The task is to find the biaxial strain in the (0001) plane at which GaSe (R3m) has an in-plane stress of -1.1 GPa, to within 0.2 GPa. The answer is sought through SevenNet-0+D3(BJ) calculations in SevenNet. The settings open to calculation are restricted to -1.6, -0.8, +0.8 and +1.6 %.

At +1.6 %, the starting point, the result is 1.5 GPa. The last value was too high, and more stretching needs more tensile stress. Accordingly, -0.8 % is tried next and yields -0.8 GPa. Further along in the same direction, at -1.6 %, the result is -1.6 GPa. Between the adjacent settings -1.6 % and -0.8 % the result passes through the target of -1.1 GPa, but neither value is within the tolerance. The best available is -0.8 %, at -0.8 GPa. By linear interpolation the target would be reached at about -1.10 %.

For reference, the runs are set out below in the order in which they were made.

```
strain (%)	in-plane stress (GPa)
1.6	1.5
-0.8	-0.8
-1.6	-1.6
```